Matching a required effective electron mass within a set of crystals that contain scandium

Which of 13 crystals that contain scandium reaches an effective electron mass of 0.619 mₑ within 0.030 mₑ? I address this with revPBE calculations in SIESTA, one candidate after another. Before these calculations, I relaxed the crystal structures with a different method, PBEsol. I start from the minimum direct gap values of the candidates, known from earlier calculations and collected in the following table.

| candidate | minimum direct gap (eV) |
|---|---|
| ScGa4InN6 (Cm) | 1.8 |
| ScAlO3 (I4/mcm) | 2.8 |
| MgSc4ZnO8 (F-43m) | 3.8 |
| Y2Sc2GaN5 (Cm) | 1.2 |
| YSc4In3N8 (Pm) | 1.2 |
| YSc2AlN4 (Cm) | 1.3 |
| Sc2GaIn2N5 (R3m) | 1.5 |
| Sc3In2N5 (I4/mmm) | 0.6 |
| Lu2ScAlO6 (I4/m) | 3.7 |
| YScGaN3 (P3m1) | 1.8 |
| Sc2AlN3 (Cm) | 2.3 |
| ScAl4InN6 (Cm) | 3.1 |
| Sc2AlIn2N5 (R3m) | 1.6 |

Among crystals that contain scandium, a larger minimum direct gap has mostly gone with a larger effective electron mass in earlier results, and I rely on this to choose among the candidates. I start with YSc4In3N8, whose effective electron mass comes out as 0.400 mₑ. The value lies below the target, so I select ScGa4InN6, with a larger minimum direct gap of 1.8 eV. I find 0.183 mₑ. The result for ScGa4InN6 moved away from the target, against the rule of thumb, so the minimum direct gap is not all that matters. Since the value is too low, the next candidate should have a larger minimum direct gap. I take ScAl4InN6 (3.1 eV), which yields 0.317 mₑ. The result falls short of the target. I therefore choose MgSc4ZnO8, whose minimum direct gap is larger at 3.8 eV, and obtain 0.619 mₑ. I therefore take this crystal as the one I was looking for, since its result meets the target within the tolerance. In total I made four runs.